Which of 12 films that contain selenium has an ionisation energy of 5.45 eV, within 0.05 eV? The ionisation energy is calculated for one candidate at a time. The calculations use PBE in the unnamed code.

For each candidate, the band gap has already been calculated. The values are collected below.

```
candidate,crystal structure,film,band gap (eV)
NaLaSeO(11-20),R3m,12.0 Å,1.8
LiSbSe2(010),P2_1/m,8.6 Å,0.5
CdHg2Te2Se(11-20),P3m1,6.9 Å,0.9
Cd6TeSe2S3(10-10),P31m,6.5 Å,1.8
InCuSe2(110),I-42d,8.3 Å,0.6
Mg3HgSeS3(11-20),P3m1,8.3 Å,2.0
BeCdTeSe(11-20),P3m1,6.2 Å,2.0
Pb7SeS6(100),C2/m,8.6 Å,0.7
LiInSe2(010),Pna2_1,17.1 Å,1.7
Cd2TeSe(11-20),R3m,6.8 Å,1.4
Mg2Cd2TeSe3(11-20),P3m1,11.0 Å,1.7
Cd4SeS3(11-20),P3m1,8.5 Å,1.8
```

Among films that contain selenium, a larger band gap mostly goes with a higher ionisation energy. Earlier results show this. We use it to pick the next candidate.

InCuSe2(110) is calculated first. The result is 5.00 eV. The value falls short. So the search moves to a larger band gap. Next is CdHg2Te2Se(11-20), with 0.9 eV. It yields 5.16 eV. A straight line through the last two results puts the target at a band gap of about 1.4 eV. Among the crystals left, Cd2TeSe(11-20) comes nearest, at 1.4 eV. It gives 5.45 eV. The search ends here. This crystal is the one sought.